### Adjusting strain along [111] under uniaxial stress to reach a target density in AlNi3 (Cu3Au type)

At which strain along [111] under uniaxial stress does the density of AlNi3 (Cu3Au type) come to 7.44 g/cm³, to within 0.01 g/cm³? This question is addressed through PET-OMat-S calculations carried out in UPET. The runs are restricted to -1.6, -0.8, 0, +0.8 and +1.6 %, and no other settings are available.

The initial run was made at 0 % and produced 7.51 g/cm³.
Because stretching a crystal usually lowers its density, a value that is too high indicates which side of the range to pursue. The run at +1.6 % was chosen on that basis and yields 7.44 g/cm³.
This value agrees with the target of 7.44 g/cm³ within the tolerance, and the search ends here.